The question here is at which biaxial strain in its plane the band gap of WMoO6 (single layer) reaches 1.006 eV, within 0.020 eV. We answer it with PBEsol calculations in VASP 6.6.1. The available settings are limited to -0.8, 0, +0.8 and +1.6 %.

Our first try is at 0 %, which gives 1.130 eV. That is too high, and a single run doesn't tell us which way to go, so a second run is made at +0.8 %. It gives 1.258 eV. A straight line through the last two runs reaches the target at about −0.77 %. The nearest setting available is −0.8 %, which gives 1.004 eV. The result falls within the tolerance, so the search is finished after three runs.

The table below lists all the runs described above, in the order in which they were made.

| strain (%) | band gap (eV) |
|---|---|
| 0 | 1.130 |
| 0.8 | 1.258 |
| −0.8 | 1.004 |